Among 13 crystals of four elements, a crystal with an elastic constant C33 of 139.4 GPa, within 10.0 GPa, was sought. The elastic constant C33 was calculated for one candidate at a time with MACE-MPA-0 in MACE. Values of the volume per atom from earlier calculations are collected below for all candidates.

```
candidate           volume per atom (Å³)
Ba3Ta2PbO9 (P-3m1)                  16.5
ZrNbCrN3 (P3m1)                     10.5
HgPb2B2O6 (R-3m)                    14.1
ZnBe3Te2S2 (R3m)                    20.3
Al3In2Sb4As (R3m)                   30.9
HfCd2SnO6 (P4/m)                    12.9
HfZnCu2Se4 (I-42m)                  23.7
GaCd2AgSe4 (I-42m)                  28.0
Ba3Zr2TiO9 (P-3m1)                  14.6
ScTi4AlN2 (P-6m2)                   14.2
VAlCo2O6 (R3)                        9.7
Sc3AlInN5 (R3m)                     11.2
ScMnIn2Ni4 (R-3m)                   14.8
```

For crystals of four elements, earlier results indicate that the elastic constant C33 tends to be lower when the volume per atom is larger. This was used to select the next candidate. Starting with ZrNbCrN3, the elastic constant C33 comes out as 347.4 GPa. Too high. Moving to a larger volume per atom, the next candidate is HfZnCu2Se4 (23.7 Å³), which yields 74.7 GPa. A straight line through the last two points reaches the target at a volume per atom of about 20.6 Å³. Among the candidates not yet calculated, ZnBe3Te2S2 (20.3 Å³) is closest and yields 134.6 GPa. This crystal is the one sought, and the search ends after three runs.